Goal: find the pressure at which BaTiO3 (cubic perovskite) has a lattice parameter a of 3.94 Å (±0.01 Å). All runs used r2SCAN in VASP. Runs are only available at 0, 4, 8, 12 and 16 GPa.

Starting at 0 GPa: 4.00 Å.

Since pressure usually shortens the lattice parameters and the value so far is too high, 8 GPa is the next setting to try. It gives 3.94 Å. This is within the tolerance, and the search is done.